The aim was a formation energy of -0.423 eV/atom for Ta2W2Se5S3 (P3m1), to within 0.020 eV/atom, by adjusting the share of Se replaced by Te. The calculations used rVV10 in the unnamed plane-wave code. Runs are possible at 0, 20, 60, 80 and 100 % and at no other settings.

At 0 %, the calculation gives -0.730 eV/atom. An extreme setting was used first, and the value it produced is too low. The remaining options are all on one side, so the next run is at 20 %, with the result -0.647 eV/atom. Drawing a straight line through the two most recent points puts the target near 74 %, so the next run is at 80 %, the closest setting available, and it yields -0.425 eV/atom. That is close enough to the target of -0.423 eV/atom, and the search concludes after three runs.